# Search over biaxial strain in the (0001) plane for a set mean nearest-neighbour distance of BeTe (wurtzite)

At what biaxial strain in the (0001) plane does the mean nearest-neighbour distance of BeTe (wurtzite) reach 2.404 Å, within 0.002 Å? To be settled by GFN1-xTB calculations in tblite. Calculations are limited to the settings -2.25, -1.5, -0.75 and 0 %.

At −2.25 % the result is 2.371 Å.

As the value is too low and stretching a crystal usually moves its atoms apart, the search moves to −1.5 %. This gives 2.382 Å.

From a linear estimate the target lies at about 0.00 %. The run at 0 %, as near as is available, gives 2.404 Å.

Inside the tolerance, so search finished. Total: three runs.